The aim here is to find the biaxial strain in the (001) plane at which LaTaO4 (Pbca) attains an effective hole mass of 2.205 mₑ, to within 0.010 mₑ. The effective hole mass is computed with rev-vdW-DF2 in CP2K 2026.2. Before these calculations, the crystal structures had been relaxed with HSE06. It should be kept in mind that the calculations were restricted to -2.4, 0, +1.2 and +2.4 %.

Starting at +2.4 %, the result is 1.582 mₑ. With the extreme setting already giving too low a value, the search can only proceed in one direction. The next run therefore uses 0 %, and the value it gives is 2.207 mₑ. That result is close enough to the target, so no further runs are needed. In total the search took two runs. Between the calculated points, exactly 2.205 mₑ corresponds to roughly +0.01 %.